The substitution energy of silver-doped crystals: a search for a target value

We seek, among 11 silver-doped crystals, a crystal with a substitution energy of 4.889 eV. A deviation of 0.400 eV is accepted. Each candidate is calculated separately with PBEsol, using the unnamed plane-wave code. We begin with known results. Earlier calculations provide the distance to the site's neighbours of each candidate, as listed below.

```
candidate  crystal structure                      defect  mean distance to neighbours (Å)
CdSe               rock salt  Ag-doped, cell of 32 atoms                             2.81
Ti4O5                   I4/m  Ag-doped, cell of 36 atoms                             2.27
MnNiHO3               Cmc2_1  Ag-doped, cell of 24 atoms                             2.16
LaCuO3                  R-3c  Ag-doped, cell of 40 atoms                             2.05
Pt3Ru2                  R-3m  Ag-doped, cell of 35 atoms                             2.78
GaNiPdAs              Pmn2_1  Ag-doped, cell of 32 atoms                             2.70
Sr2InPd2                C2/c  Ag-doped, cell of 30 atoms                             2.79
BaTiO3                  Amm2  Ag-doped, cell of 40 atoms                             2.09
ZrZn2            cubic Laves  Ag-doped, cell of 24 atoms                             2.61
Cu3PSe4               Pmn2_1  Ag-doped, cell of 32 atoms                             2.58
LaAlO3                  R-3c  Ag-doped, cell of 40 atoms                             2.09
```

Earlier results for silver-doped crystals show a pattern. Those with a larger distance to the site's neighbours mostly have a lower substitution energy. This guides the choice of candidates.

A first calculation, for Ag-doped BaTiO3, gives a substitution energy of 10.685 eV. The value is too high. A larger distance to the site's neighbours is called for, so Ag-doped Cu3PSe4 comes next (2.58 Å). The result is 0.211 eV. A straight line through the last two results puts the target at a distance to the site's neighbours of about 2.36 Å. Of the remaining candidates, Ag-doped Ti4O5 comes nearest, at 2.27 Å. It gives 4.957 eV. The search is complete after three runs. This is the crystal sought.